Which of 10 crystals that contain nitrogen had a band gap of 0.7 eV, to within 0.1 eV, was determined by calculating one candidate at a time with mBJ in VASP 6.6.1. Structural relaxation had been carried out earlier with a different method, PBE.

Each candidate was listed with its mean atomic mass, which was known beforehand.

```
candidate    structure  mean atomic mass (u)
HfSi4GeN8           Pm                  34.0
Y2ScAlN4        I4/mmm                  38.2
Si5GeN8            I-4                  23.2
Sr4N2O          I4/mmm                  56.4
Sc4AlInN6           Cm                  33.8
Ga3In4BN8           Pm                  49.5
YAl2InAs4N8         Cm                  41.8
GaIn4N5            R3m                  59.9
La4PN3           Pm-3m                  78.6
Al2InBN4            Pm                  29.5
```

Earlier results for crystals that contain nitrogen had shown that those with a higher mean atomic mass mostly had a smaller band gap. This guided the choice of candidates.

The first candidate, HfSi4GeN8, gave a band gap of 3.8 eV.

The value lay above the target. GaIn4N5, with a higher mean atomic mass of 59.9 u, was calculated next and gave 0.7 eV.

With this result, the crystal that had been sought was found after two runs.